Let us find the strain along [001] under uniaxial stress at which InCu7O4 (P2/m) reaches a uniaxial stress of 1.26 GPa, to within 0.10 GPa. We try settings one at a time, calculating each with VASP at the PBE level. Keep in mind that results can be obtained for -3, -1.5, +1.5 and +3 % only, so those are the settings we can check.

The first run, at -3 %, gives -1.08 GPa. So far the result is too low. Here it helps that more stretching needs more tensile stress. Following that, we move to +1.5 %, which gives 0.62 GPa.

From the last two results, a straight line suggests about +3.2 %. So we try +3 %, the nearest available setting. The result is 1.26 GPa. That is close enough. The setting +3 % gives 1.26 GPa, and the target of 1.26 GPa is met after three runs.